# Among crystals of space group Pmm2 that contain arsenic: a crystal with a target longitudinal speed of sound

For 9 crystals of space group Pmm2 that contain arsenic, a longitudinal speed of sound of 3.1 km/s is sought, within 0.1 km/s. One candidate at a time is calculated, using PBEsol in VASP 6.6.1.

The table below gives the known mean atomic mass of every candidate.

| candidate | mean atomic mass (u) |
|---|---|
| Al4SbAsP2 | 45.82 |
| AlGa5As4P2 | 61.44 |
| Ga2In2Bi3As | 133.87 |
| AlIn3As4 | 83.89 |
| In4As3P | 89.38 |
| Ga4SbAs2P | 72.68 |
| Al3GaSbAs3 | 62.15 |
| Al8As7P | 48.21 |
| Ga4SbAsP2 | 67.19 |

Earlier results are available for crystals of space group Pmm2 that contain arsenic. They show that those with a higher mean atomic mass mostly have a lower longitudinal speed of sound, and the candidates are chosen accordingly. The first candidate is Ga4SbAsP2. Its longitudinal speed of sound comes out as 5.1 km/s. This is too high. So a crystal with a higher mean atomic mass is taken next: Ga2In2Bi3As, with 133.87 u. It gives 3.1 km/s. With this crystal, the search is complete after two runs.